A search over the share of Te replaced by Se for a target lattice parameter b of Bi2Te3 (R3m)

The aim is to find the share of Te replaced by Se at which the lattice parameter b of Bi2Te3 (R3m) equals 4.215 Å to within 0.010 Å. I use rVV10 calculations carried out with the unnamed plane-wave code. The settings available to me were 0, 33.3, 66.7, 83.3 and 100 %, and I have no results in between.

I start at 0 % and obtain 4.464 Å. My first result, obtained at one limit of the settings, exceeded the target. With only one direction left to explore, I ran 33.3 % next and obtained 4.374 Å. The last step helped but did not go far enough. A run further on, at 66.7 %, yields 4.297 Å. I continue in the same direction to 83.3 %, as the previous step was too short. It gives 4.252 Å. A straight line through the last two runs reaches the target at about 97 %. The nearest available setting is 100 %, which gives 4.216 Å. This is close enough to 4.215 Å to meet the tolerance, and I stopped there.